The search described here concerns the strain along [0001] under uniaxial stress at which the density of Ga3InAsN3 (P3m1) attains 6.12 g/cm³, allowing a deviation of 0.01 g/cm³. It relies on calculations with PET-OMAD-S, run in UPET 0.3.1. Only the settings -1.2, 0, +1.2 and +2.4 % are accessible to calculation.

The first run, at 0 %, gives 6.15 g/cm³. It is known that stretching a crystal usually lowers its density. As the value at this stage is too high, the search proceeds to +1.2 %, which gives 6.12 g/cm³. The value falls within the accepted tolerance, which brings the search to an end after two runs.